This search runs through 10 crystals that contain aluminium one at a time, calculating the effective electron mass with PBE in GPAW, until one gives 0.29 mₑ within 0.05 mₑ. Before these calculations, all structures had been relaxed with PBEsol. From earlier calculations, the band gap is known for each candidate. The values are:

```
candidate           band gap (eV)
BaTiAl2O6 (R32)              1.59
AlPO4 (P3_221)               5.80
SrZrAl2O6 (R32)              3.58
MgZnAl3GaO8 (R3m)            3.99
AlIn3P4 (Amm2)               1.14
AlGa2As2P (I-4m2)            1.39
Al2In3SbAs4 (Cm)             0.34
Al3InSb2As2 (Pmm2)           0.45
AlP (zinc blende)            1.62
LuYAl2O6 (R32)               5.39
```

Earlier results for crystals that contain aluminium show that those with a larger band gap mostly have a larger effective electron mass. This guides the choice of candidates.

Run 1: Al2In3SbAs4, with an effective electron mass of 0.03 mₑ. The result falls short of the target. Next comes AlGa2As2P, whose band gap is larger at 1.39 eV. Result: 0.09 mₑ. By a linear estimate, the target corresponds to a band gap of about 4.89 eV. Among the remaining crystals, LuYAl2O6 at 5.39 eV is closest. It gives 1.47 mₑ. Linear estimate from the last two results: a band gap of about 1.97 eV. The closest remaining candidate is AlP, at 1.62 eV. Result: 0.32 mₑ. The search ends with this crystal.